Among 9 crystals of space group Pmm2, a crystal is sought whose lattice parameter a is 4.06 Å, within 0.02 Å. Each candidate is calculated in turn with PBEsol+D3(BJ), using VASP.

The table below gives the known mean atomic mass of every candidate.

```
candidate  mean atomic mass (u)
Al4As3P                      45
GaInSbAs                     95
SiGe7                        67
Ge7Sn                        78
GaInSbP                      84
Ge7Pb                        89
AlBSbAs                      59
InCuSeS                      72
GaInSbN                      80
```

Previous calculations on crystals of space group Pmm2 show a tendency for the lattice parameter a to be larger when the mean atomic mass is higher, and this informs the selection.

Starting with Al4As3P, the result is 3.95 Å. The result falls short of the target, so the search turns to a higher mean atomic mass. With SiGe7, whose mean atomic mass is 67 u, the value is 3.97 Å. This is too low, so a crystal with a higher mean atomic mass is taken next: Ge7Sn, whose mean atomic mass is 78 u. It gives 4.06 Å. The crystal therefore meets the requirement, and the search stops after three runs.